The aim is a mean nearest-neighbour distance of 1.5295 Å for BN (zinc blende), within 0.0020 Å, and the strain along [111] under uniaxial stress needed for it is determined by calculation (GFN1-xTB, tblite). Runs are possible at -3, -1.5, 0, +1.5 and +3 % and at no other settings.

A first run was made at 0 %, giving 1.5640 Å. The result so far is too high. Given that stretching a crystal usually moves its atoms apart, the appropriate next setting is −1.5 %, and the value obtained with it is 1.5455 Å.

According to a straight line through the last two points, the target lies at about −2.8 %. A run at the nearest setting, −3 %, yielded 1.5283 Å. The value is accepted, since it falls within the tolerance of the target. The search ends after three runs.

A summary of all runs is given below, arranged in the order of their execution.

```
strain (%)	mean nearest-neighbour distance (Å)
0	1.5640
-1.5	1.5455
-3	1.5283
```